To find the pressure at which Ta2NbVO10 (Amm2) has a density of 5.797 g/cm³ (within 0.050 g/cm³), I ran a series of PBE calculations with SIESTA. The calculations can only be done at 0, 5, 10, 15 and 20 GPa, not at values in between.

Starting at 0 GPa, the calculation yields 4.807 g/cm³. The value so far is too low, and since pressure raises the density, the next setting to try is 5 GPa, which gives 5.096 g/cm³. A straight line through the last two runs reaches the target at about 17.1 GPa. The nearest available setting is 15 GPa, which gives 5.586 g/cm³. From a straight line through the last two runs, the target should be met at around 19.3 GPa. The closest setting is 20 GPa, and it gives 5.802 g/cm³. This is close enough to the target of 5.797 g/cm³, and the search ends after four runs.